**Locating a wanted net spin moment per atom among films with (001) faces**

For 9 films with (001) faces I look for a net spin moment per atom of 2.14 μB, allowing 0.07 μB. The net spin moment per atom is calculated in GPAW with PBE, one candidate after another.

For each candidate, the table gives its density of states near the Fermi level from earlier calculations.

```
candidate       crystal structure                     film  DOS within 0.2 eV of the Fermi level (states/eV per atom)
Fe(001)                       bcc                    4.2 Å                                                       1.25
Fe2Co5(001)                     –  12 Å, Fe at the surface                                                       1.21
MnFeGe2(001)                 P2_1                    9.4 Å                                                       0.65
Fe2Ni(001)                 I4/mmm                   22.2 Å                                                       0.87
SrMnPbO4(001)                   –  12 Å, Pb at the surface                                                       0.11
Co(001)                       fcc                   19.4 Å                                                       1.15
Fe2CuAuP2(001)                  –    8 Å, P at the surface                                                       1.08
Fe3Co2(001)                     –   7 Å, Co at the surface                                                       1.01
Co3Se4(001)                  C2/m                    5.4 Å                                                       0.87
```

Earlier results for films with (001) faces show that those with a higher density of states near the Fermi level mostly have a larger net spin moment per atom, and I use this to guide the choice.

For Co3Se4(001), the first candidate, the result is 0.18 μB.

Too low. I therefore pick Fe(001), whose density of states near the Fermi level is higher at 1.25 states/eV per atom, and obtain 2.81 μB.

On a straight line through the last two results the target lies at a density of states near the Fermi level of about 1.15 states/eV per atom, so I go to Co(001), which comes nearest among the rest at 1.15 states/eV per atom. It yields 1.69 μB.

From the last two results, a straight line points to a density of states near the Fermi level of about 1.19 states/eV per atom. I take Fe2Co5(001), whose density of states near the Fermi level of 1.21 states/eV per atom is the closest remaining, and get 1.99 μB.

After four runs, I have not found a suitable crystal. The results and the search rule place the density of states near the Fermi level of the wanted crystal between 1.21 states/eV per atom and 1.25 states/eV per atom, and no candidate left untried lies in that interval. The nearest value I obtained was 1.99 μB, for Fe2Co5(001).